Finding a target ionisation energy among sheets that contain gallium

We look for an ionisation energy of 5.74 eV, within 0.06 eV, among 10 sheets that contain gallium. Each candidate is calculated separately. The method is r2SCAN+D3(BJ), the program GPAW. Earlier calculations give the mean nearest-neighbour distance of each candidate. The table below lists them.

```
candidate                  form  mean nearest-neighbour distance (Å)
Ga5InTe6               2 layers                               2.5722
GaSe       parallel, Se over Ga                               2.4457
GaTeCl                 2 layers                               2.3399
Al2GaTe3               2 layers                               2.5752
GaS         parallel, S over Ga                               2.3363
AlGaTe2                2 layers                               2.5735
GaTe                   3 layers                               2.5439
GaInS2                 2 layers                               2.4316
Ga2SeS             single layer                               2.3992
GaInSeS                2 layers                               2.4913
```

Earlier results hold a useful hint for sheets that contain gallium. Those with a larger mean nearest-neighbour distance tend to have a lower ionisation energy. So the mean nearest-neighbour distance guides the search.

First we calculate GaTeCl. Its ionisation energy is 6.87 eV.

This lies above the target. So we move to a larger mean nearest-neighbour distance. GaTe has 2.5439 Å and gives 4.96 eV.

A linear estimate through the two most recent results gives a mean nearest-neighbour distance of about 2.4606 Å. Of the candidates still available, GaSe lies nearest at 2.4457 Å, and its result is 5.73 eV.

This is the crystal we want. It took three runs to find it.